Among 12 crystals of space group Cmmm that contain molybdenum, we search for one with a volume per atom of 15.8 Å³, within 0.3 Å³, calculating each candidate in turn with PBEsol in VASP. We already know the mean atomic mass for all candidates. Here are the values.

| candidate | mean atomic mass (u) |
|---|---|
| WMoS2O2 | 62.65 |
| MoTeO4 | 47.92 |
| W5Mo | 169.19 |
| NbV2MoO8 | 34.89 |
| Ta5Mo | 166.78 |
| MoSeO4 | 39.82 |
| MoSO4 | 32.00 |
| HfTi2MoO8 | 41.51 |
| WMoO6 | 46.97 |
| CrMo | 73.97 |
| NbMo3 | 95.19 |
| ZrMoS4 | 52.57 |

For crystals of space group Cmmm that contain molybdenum, earlier results link the two properties: where the mean atomic mass is higher, the volume per atom is mostly larger too. That pattern steers the search.

The first candidate is MoTeO4, and its volume per atom comes out at 12.7 Å³.

To raise the value, we try NbMo3, with a mean atomic mass of 95.19 u, which is higher. It returns 15.8 Å³.

The result meets the target of 15.8 Å³, so this crystal is the answer.